The question is which share of Sr replaced by Ca brings the volume per atom of SrPb3 (Cu3Au type) to 31.165 Å³, within 0.080 Å³. Each run uses r2SCAN in VASP 6.6.1. Available settings for runs: 0, 25, 50, 75 and 100 %, and none in between.

A first calculation at 50 % yields 30.695 Å³. Too low so far. With a single run the direction is unknown, so 100 % is tried next: 29.843 Å³.

A straight line through the last two runs reaches the target at about 22 %. The nearest available setting, 25 %, gives 31.118 Å³. That is close enough to 31.165 Å³, within tolerance, so no further run is made.